## Crystals of space group Cm and their effective hole masses: finding the one we needed

We had 10 crystals of space group Cm and wanted one with an effective hole mass of 0.30 mₑ, give or take 0.01 mₑ. Each candidate took its own r2SCAN calculation in VASP 6.6.1, one after the other. All the crystal structures had been relaxed beforehand with PBEsol, and those were the structures the calculations used. Here is the band gap for each candidate, as known from earlier calculations.

| candidate | band gap (eV) |
|---|---|
| AlInB10As12 | 0.4 |
| AlIn3SbAsP2 | 0.3 |
| Al3As2P | 1.8 |
| AlGaIn4N6 | 0.8 |
| Al2Ga4SbAs5 | 0.6 |
| MgZnCd2Te4 | 1.6 |
| Al4AsP3 | 1.8 |
| Al2GaSb2As | 1.1 |
| YGa2N3 | 1.6 |
| Si9Ge | 0.8 |

Earlier work on crystals of space group Cm had shown that a larger band gap mostly meant a larger effective hole mass, so we chose accordingly.

Our first calculation was for AlIn3SbAsP2 and gave an effective hole mass of 0.16 mₑ. The value was too low. Next came AlInB10As12, a crystal with a larger band gap (0.4 eV), and it gave 0.30 mₑ. This was the crystal we wanted, so we stopped there.